## Looking through films that contain nitrogen for the right electron affinity

Here is the search for an electron affinity of 4.5 eV, within 0.1 eV, among 12 films that contain nitrogen. Each candidate was calculated in turn with PW91 in Quantum ESPRESSO. Before these calculations, I relaxed the structures with PBEsol.

The table below collects the band gap of the candidates from earlier calculations.

```
candidate            crystal structure                    film  band gap (eV)
RbC2N3(100)                       Pbcm                   8.6 Å           4.54
AlBN2(010)                      Pmc2_1                   5.0 Å           1.88
Sc2Al3Ga5N10(11-20)                  –  8 Å, Sc at the surface           2.10
Y2Al3Ga5N10(11-20)                   –   8 Å, Y at the surface           1.74
AlN(10-10)                    wurtzite                  13.5 Å           2.76
GaN(110)                   zinc blende                   9.5 Å           1.63
HfNF(110)                 half-Heusler                  16.3 Å           3.16
Zr3Si3Br2N6F4(010)                   –  7 Å, Br at the surface           2.80
Al3Ga5In2N10(11-20)                  –  8 Å, In at the surface           1.46
GaAlN2(11-20)                        –  8 Å, Al at the surface           2.18
ZrSiN2F2(010)                        –   7 Å, F at the surface           2.75
InN(11-20)                    wurtzite                   3.5 Å           1.12
```

Among films that contain nitrogen, a larger band gap has mostly gone with a smaller electron affinity in earlier results. That steered which candidate I picked next.

AlN(10-10) came first and gave 2.9 eV. The value was below the target. Going to a smaller band gap meant InN(11-20), at 1.12 eV, which gave 4.4 eV. This one fits, and the search ended after two runs.